## A target transverse speed of sound among crystals of space group R-3m

We have 10 crystals of space group R-3m. We want one with a transverse speed of sound of 2.9 km/s, give or take 0.1 km/s. Each candidate is calculated in turn with PBEsol in the unnamed code. Each candidate's mean atomic mass is known in advance, as follows:

```
candidate,mean atomic mass (u)
Lu2C,120.65
Ti2CO,30.94
SnN3,40.18
BaHfAs2,116.42
NbAlC2,35.98
LiNiO2,24.41
Mg2Ni3N,39.78
Bi4Se3,153.26
AlGaCu2O4,35.97
Ta2BP,100.92
```

The trend holds within crystals of space group R-3m. Earlier results link a higher mean atomic mass to a lower transverse speed of sound in most cases. So the mean atomic mass guides the choice.

The search begins with Mg2Ni3N, which gives 3.1 km/s. Too high. The next choice is SnN3, whose mean atomic mass is higher, at 40.18 u. Its result is 2.9 km/s. The target was 2.9 km/s. This crystal meets it, so the search stops here.